**Which of the crystals that contain zirconium reaches the wanted effective hole mass**

We search 9 crystals that contain zirconium for an effective hole mass of 0.93 mₑ within 0.04 mₑ, running WC in GPAW for one candidate after another. Structure relaxation was done earlier, with PBEsol.

The band gap of each candidate is known from earlier calculations:

```
candidate	structure	band gap (eV)
ZrGeO4	Pmn2_1	1.934
ZrGeSn2O8	Pm	1.404
ZrO2	Pca2_1	3.847
ZrSi7C8	P3m1	0.802
CaZrAl2O6	R32	3.711
Zr3GeO8	P2/m	2.302
ZrSiC2	P3m1	0.569
ZrGe2SnO8	C222	2.075
Zr2GeSnO8	P2/m	1.741
```

Among crystals that contain zirconium, a larger band gap has mostly gone with a larger effective hole mass in earlier results. The search uses this to pick candidates.

Starting with ZrGe2SnO8, we obtain an effective hole mass of 3.36 mₑ. The result is above the target. We move to a smaller band gap and try ZrSiC2 (0.569 eV), which gives 0.73 mₑ. Joining the last two results by a straight line gives a band gap of about 0.684 eV. ZrSi7C8, with 0.802 eV, is nearest among those left and yields 0.91 mₑ. The search therefore ends here, with this crystal as the one sought.